Calculations at the PBE level in the unnamed code are used here to find at which pressure the lattice parameter c of Sr2ZrTiO6 (I4/m) equals 8.0589 Å, within 0.0050 Å. At present, the calculations can be carried out at 0, 2, 4, 6 and 8 GPa only.

A first run at 0 GPa comes out at 8.1543 Å. At present the value is too high. Physics tells us that pressure usually shortens the lattice parameters, so 2 GPa comes next. Its result is 8.1290 Å. Using a straight line through the two latest results gives about 7.5 GPa, and the run at 8 GPa, the nearest setting, gives 8.0620 Å. After three runs, 8 GPa gives 8.0620 Å, which is close enough to 8.0589 Å.